Tuning the band gap of Cd2SeS (P3m1) by strain along [0001] under uniaxial stress

Runs with WC in Elk 10.4.9 search for the strain along [0001] under uniaxial stress that brings the band gap of Cd2SeS (P3m1) to 0.448 eV, within 0.006 eV. Structures come from an earlier relaxation with PBE. Runs are possible only at 0, +1, +2 and +3 %.

At +1 %, the first result is 0.486 eV.

That is too high. One run cannot show which way to go, so a second one follows at +2 %. It gives 0.447 eV. Here the search ends, since the result is within the tolerance.